### Setting the biaxial strain in the (001) plane for a given in-plane stress of Mg3Zn2O5 (C2/m)

It is to be determined at which biaxial strain in the (001) plane an in-plane stress of -2.58 GPa ± 0.50 GPa is obtained for Mg3Zn2O5 (C2/m). PET-OMAD-S calculations are run in UPET 0.3.1 for this. Runs can be performed at the following settings only: -1.6, -0.8, +0.8 and +1.6 %.

The first run is made at +1.6 %, and 4.45 GPa is obtained. Because more stretching needs more tensile stress, a value that is too high indicates on which side the next setting should lie. The setting -0.8 % was taken and yielded -2.76 GPa. With this, the target of -2.58 GPa is met within the tolerance, and the search is ended.